We want the biaxial strain in the (0001) plane at which PtSnS4 (P3m1) has a mean nearest-neighbour distance of 2.4841 Å, give or take 0.0010 Å. I used rev-vdW-DF2 in VASP 6.6.1 to find it. The settings available to me are -3, -2, -1 and 0 %, and nothing in between.

Starting at 0 %, I got 2.4936 Å.

The current value is too high. The relevant fact here is that stretching a crystal usually moves its atoms apart. Following it, the next setting is -1 %. That run gives 2.4846 Å.

That is within the tolerance, so the search stops here.